## Search among crystals that contain magnesium for a given maximum zone-centre phonon frequency without LO shift

Which of 14 crystals that contain magnesium had a maximum zone-centre phonon frequency without LO shift of 708.3 cm⁻¹, to within 30.0 cm⁻¹, was determined by calculating one candidate at a time with SevenNet-0 in SevenNet.

Earlier calculations had already given the volume per atom of every candidate. These values were as follows.

| candidate | structure | volume per atom (Å³) |
|---|---|---|
| MgSiN2 | R3m | 11.146 |
| MgZn2SnO4 | C2/m | 12.152 |
| Mg3Hf2O7 | Cmc2_1 | 11.540 |
| MgZn4Hg3S8 | Pm | 23.025 |
| Mg5SnO6 | Cm | 13.436 |
| CaLi2MgP2O8 | P-3 | 10.744 |
| Mg2ZrHfO6 | P4/mmm | 13.800 |
| MgTa2O6 | Cmmm | 11.787 |
| MgScB4 | Pmmm | 9.867 |
| MgPd2Pt5 | I4/mmm | 15.663 |
| MgRu2 | cubic Laves | 16.135 |
| CaMg2CdSe4 | Cm | 29.766 |
| Mg2ScNbO6 | Pmm2 | 14.177 |
| MgZr4ZnO10 | Amm2 | 14.004 |

The choice of candidates followed earlier results for crystals that contain magnesium, in which a larger volume per atom mostly came with a lower maximum zone-centre phonon frequency without LO shift.

MgRu2 was calculated first and gave 366.2 cm⁻¹. A result that low called for a smaller volume per atom. The next candidate, MgScB4, with a volume per atom of 9.867 Å³, gave 732.6 cm⁻¹. This crystal met the tolerance, and the search stopped after two runs.